**A wanted surface energy among films that contain magnesium: work so far**

My aim is a crystal among 15 films that contain magnesium with a surface energy of 0.556 J/m², give or take 0.080 J/m². I run PET-OMAD-S+D3(BJ) calculations in UPET for one candidate after another. Earlier calculations already provide the mean nearest-neighbour distance of each candidate. I list these values here.

```json
[
  {"candidate": "Mg5SeS4(11-20)", "crystal structure": "R3m", "film": "8.1 Å", "mean nearest-neighbour distance (Å)": 2.3902},
  {"candidate": "Mg2CdSe3(010)", "crystal structure": "Cc", "film": "12.7 Å", "mean nearest-neighbour distance (Å)": 2.5286},
  {"candidate": "MgZn3O4(010)", "crystal structure": "Cm", "film": "8.2 Å", "mean nearest-neighbour distance (Å)": 1.9131},
  {"candidate": "MgO(110)", "crystal structure": "rock salt", "film": "16.5 Å", "mean nearest-neighbour distance (Å)": 2.0608},
  {"candidate": "MgGeSe3(11-20)", "crystal structure": "R3c", "film": "6.6 Å", "mean nearest-neighbour distance (Å)": 2.3868},
  {"candidate": "Mg3Zn2HgO6(100)", "crystal structure": "C2", "film": "4.9 Å", "mean nearest-neighbour distance (Å)": 1.9072},
  {"candidate": "Mg3P2(111)", "crystal structure": "Pn-3m", "film": "13.8 Å", "mean nearest-neighbour distance (Å)": 2.5236},
  {"candidate": "MgZn2SeS2(11-20)", "crystal structure": "P3m1", "film": "5.9 Å", "mean nearest-neighbour distance (Å)": 2.3037},
  {"candidate": "Mg2Sn3O8(100)", "crystal structure": "C2/m", "film": "14.8 Å", "mean nearest-neighbour distance (Å)": 2.0066},
  {"candidate": "MgZnSeS(11-20)", "crystal structure": "R3m", "film": "8.0 Å", "mean nearest-neighbour distance (Å)": 2.3286},
  {"candidate": "MgZnO2(11-20)", "crystal structure": "R-3m", "film": "4.6 Å", "mean nearest-neighbour distance (Å)": 2.0445},
  {"candidate": "Sr2MgWO6(100)", "crystal structure": "I4/m", "film": "5.6 Å", "mean nearest-neighbour distance (Å)": 1.9490},
  {"candidate": "MgCdTe2(110)", "crystal structure": "I-42d", "film": "4.6 Å", "mean nearest-neighbour distance (Å)": 2.7246},
  {"candidate": "MgSnO3(0001)", "crystal structure": "R-3", "film": "4.7 Å", "mean nearest-neighbour distance (Å)": 1.9397},
  {"candidate": "MgZnCd2S4(010)", "crystal structure": "Cm", "film": "4.0 Å", "mean nearest-neighbour distance (Å)": 2.3317}
]
```

Earlier results for films that contain magnesium indicate that the surface energy tends to be lower when the mean nearest-neighbour distance is larger, so I chose candidates with this in mind.

1. The first calculation, for Mg3Zn2HgO6(100), gives 1.488 J/m².
2. Since the result is too high, I moved to MgZn2SeS2(11-20), whose mean nearest-neighbour distance is larger at 2.3037 Å. The result is 0.771 J/m².
3. A straight line through the last two results puts the target at a mean nearest-neighbour distance of about 2.4226 Å. Of the remaining candidates, Mg5SeS4(11-20) comes nearest (2.3902 Å), and it gives 0.791 J/m².
4. The result for Mg5SeS4(11-20) moved away from the target, against the rule of thumb, so the mean nearest-neighbour distance is not all that counts. I continue the search. Since the result is too high, I moved to Mg3P2(111), whose mean nearest-neighbour distance is larger at 2.5236 Å. The result is 0.680 J/m².
5. Drawing a straight line through the two latest results suggests a mean nearest-neighbour distance of roughly 2.6726 Å. The closest remaining crystal is MgCdTe2(110), at 2.7246 Å, which yields 0.458 J/m².
6. The value is below the target. I therefore chose Mg2CdSe3(010), with its smaller mean nearest-neighbour distance of 2.5286 Å, and got 0.630 J/m².

I therefore ended the search here, since this is the crystal I set out to find.